### Candidates for a target band gap among crystals that contain barium

The task is to find which of 11 crystals that contain barium has a band gap of 1.226 eV, within 0.100 eV. Single-candidate runs with PBEsol in GPAW 26.7.0 are used. The candidates and their formation energy, taken from earlier calculations:

```
candidate	structure	formation energy (eV/atom)
BaPtSb	P-6m2	-0.9151
BaNbMnAs2	I-4m2	-0.6543
BaTi2PbO6	Imm2	-2.7717
BaSrF4	R-3m	-3.8873
BaZrS3	P3m1	-1.6669
BaRu2PbO6	I-42m	-1.4109
BaSrZr2O6	Fm-3m	-3.3590
Ba2PBr	R-3m	-1.6396
Ba2Ag2BiSb	P-6m2	-0.7213
BaSrAs4O12	P2/m	-1.8152
Ba2LaAg3O6	P4/mmm	-1.6472
```

For crystals that contain barium, earlier results indicate that the band gap is mostly smaller when the formation energy is higher. This is used to select candidates.

The first candidate is BaNbMnAs2. Its band gap comes out as 0.000 eV. Too low. Moving to a lower formation energy, BaPtSb (−0.9151 eV/atom) is calculated next and gives 0.000 eV. The value is below the target. The next candidate, Ba2PBr, has a lower formation energy (−1.6396 eV/atom) and gives 1.081 eV. The straight line through the two latest results reaches the target near a formation energy of −1.7368 eV/atom. The nearest candidate left is BaZrS3, at −1.6669 eV/atom, which gives 1.214 eV. This meets the target within the tolerance, and the search among the crystals ends here.